From 13 crystals that contain barium, a crystal with a formation energy of -1.181 eV/atom, within 0.100 eV/atom, was sought. Each candidate was calculated individually with PBEsol in VASP.

Earlier calculations had given the volume per atom of every candidate. These values are collected in the following table.

```
candidate,structure,volume per atom (Å³)
BaMgGa,P4/nmm,29.3
Ba3HfTi2O9,Amm2,13.3
Ba3SrF8,Pm-3m,18.4
BaPd2P2,P4/mmm,19.9
BaSrCdO3,Imm2,17.5
BaTi2SnS6,P4/mmm,21.0
BaSr2ZrTi2O9,P-3m1,12.8
Ba3Hf2TiO9,P-3m1,13.7
Ba3Zr3In2C2,P-4m2,24.7
BaZrAl2O6,P2_1/c,13.6
BaSrMn2O6,P4/mmm,11.4
BaNa2CdSb2,Pmc2_1,30.5
Ba2SrSO6,Fm-3m,13.5
```

Among crystals that contain barium, earlier results showed that the formation energy was mostly higher where the volume per atom was larger, and candidates were chosen accordingly.

1. The initial candidate, Ba3Zr3In2C2, gave a formation energy of 0.071 eV/atom.
2. Since the value exceeded the target, the next candidate had a smaller volume per atom. This was Ba3SrF8 (18.4 Å³), which gave -3.929 eV/atom.
3. According to a linear estimate, the target corresponded to a volume per atom of about 22.7 Å³. The next candidate was BaTi2SnS6 (21.0 Å³), which gave -1.216 eV/atom.

With this result, the crystal that was looked for had been found.